### Setting biaxial strain in the (100) plane to reach a given strain normal to the plane in Al4Ni4CuIr (Cm)

Al4Ni4CuIr (Cm): vary biaxial strain in the (100) plane until the strain normal to the plane is -1.43 % (tolerance 0.30 %). Calculated with PET-OMat-S using UPET 0.3.1. Runs are available only at -3, -1.5, +1.5 and +3 %.

Run 1, at -1.5 %: 1.48 %. The result is too high, and a crystal that is stretched in a plane usually gets thinner across it. That points to +3 %, which was run next and gives -3.09 %. A line through the last two results gives about +1.4 %. Nearest setting is +1.5 %, result -1.52 %. That meets the tolerance. No further runs needed.